The task is to find which of 12 crystals of space group P4/mmm reaches a volume per atom of 37.08 Å³ ±0.80 Å³. Candidates are run one by one with MACE-MPA-0+D3(BJ) in MACE 0.3.16.

For all candidates the mean atomic mass is known already:

| candidate | mean atomic mass (u) |
|---|---|
| TaNbTl2O6 | 78 |
| Cs2BrCl | 95 |
| Rb2PtCl4 | 73 |
| Mg3ZnO4 | 25 |
| Ca2ZrTiO6 | 32 |
| BaCaZr2O6 | 46 |
| Ba2CaTi3O9 | 40 |
| BaSrTi2O6 | 42 |
| NaLaTi2O6 | 35 |
| BaSrZr2O6 | 50 |
| Sc5GaN6 | 32 |
| BaSrHf2O6 | 68 |

For crystals of space group P4/mmm, previous calculations show mean atomic mass and volume per atom mostly rising together: a higher mean atomic mass, a larger volume per atom. The choice follows from that. I started with BaSrTi2O6. Its volume per atom comes out as 12.44 Å³. As the value fell short of the target, Cs2BrCl, whose mean atomic mass is higher at 95 u, was calculated next and gave 37.59 Å³. This crystal fits, so the search stops.